**Matching a set maximum zone-centre phonon frequency without LO shift across crystals that contain bromine**

The target is a maximum zone-centre phonon frequency without LO shift of 337.83 cm⁻¹, within 10.00 cm⁻¹. The candidates are 8 crystals that contain bromine. One candidate at a time is calculated with LDA in SIESTA. The volume per atom of every candidate is known from earlier calculations. It is listed below.

```
candidate,structure,volume per atom (Å³)
Cs2SnI5Br,I4mm,37.616
Zn2BiBr,P3m1,29.462
Mg2PBr,R3m,26.411
TaPBr,P-6m2,18.661
InP2BrO4,P4/mmm,12.469
NbPBr,P-6m2,19.001
CuAu2Br2Cl,P3m1,19.495
InSb2BrO4,P4/mmm,15.328
```

Among crystals that contain bromine, a larger volume per atom mostly goes with a lower maximum zone-centre phonon frequency without LO shift. This rule comes from earlier results. It is used to pick the next candidate. For NbPBr, the first candidate, the maximum zone-centre phonon frequency without LO shift is 306.46 cm⁻¹. The value is too low. The search moves to a smaller volume per atom. For TaPBr, with 18.661 Å³, the result is 334.38 cm⁻¹. This crystal meets the target of 337.83 cm⁻¹. The search ends here.